### Adjustment of biaxial strain in its plane to reach a target minimum direct gap in Bi2BrClO2 (single layer)

To establish the biaxial strain in its plane that gives Bi2BrClO2 (single layer) a minimum direct gap of 3.98 eV, within 0.02 eV, a series of HSE06 calculations is run in VASP 6.6.1. The crystal structures had been relaxed with r2SCAN beforehand. Calculations are available only at -2, -1, 0, +1 and +2 %.

At −1 %, the starting point, the calculation gives 4.22 eV.

The value is higher than the target. To establish which way to proceed, a second calculation is performed at +1 %, which yields 3.98 eV. This meets the target of 3.98 eV. The search ends at +1 %, with 3.98 eV, after two runs.